# Searching crystals of three elements for a chosen effective electron mass

Among 14 crystals of three elements, we look for an effective electron mass of 0.29 mₑ with a tolerance of 0.02 mₑ. The effective electron mass of each candidate is calculated with revPBE+D3(BJ) in CP2K, one at a time. From earlier calculations, the minimum direct gap of every candidate is already known:

| candidate | minimum direct gap (eV) |
|---|---|
| Mg5TeSe4 (I-4m2) | 2.2 |
| ZnSiN2 (P3m1) | 0.9 |
| AlIn6P7 (R3m) | 0.9 |
| Si2PbN4 (Cc) | 1.2 |
| SnSiO4 (P2) | 2.7 |
| AlInO3 (R32) | 2.7 |
| Ga4InN5 (I-4m2) | 1.0 |
| CaPbO2 (Pmma) | 1.0 |
| Zn3CdF8 (C2/m) | 3.2 |
| Ge2CO2 (I-4m2) | 1.5 |
| Si2SnO6 (C2) | 3.6 |
| TlBiI4 (Cmmm) | 1.0 |
| Al2AsP (P3m1) | 2.1 |
| CaSeO4 (F-43m) | 2.8 |

Earlier results for crystals of three elements show that those with a larger minimum direct gap mostly have a larger effective electron mass. This rule guides the choice of the next candidate.

Candidate 1 is CaSeO4, with a calculated effective electron mass of 0.42 mₑ. Too high. Following the rule of thumb, we pick Al2AsP, with a smaller minimum direct gap of 2.1 eV. The result is 0.32 mₑ. This is too high, so the next candidate should have a smaller minimum direct gap. We take Si2PbN4, whose minimum direct gap is 1.2 eV. It gives 0.26 mₑ. Linear estimate: a minimum direct gap of about 1.6 eV. Nearest candidate left: Ge2CO2, with 1.5 eV. Result: 0.28 mₑ. This crystal meets the target of 0.29 mₑ within the tolerance. The search ends here, after four runs.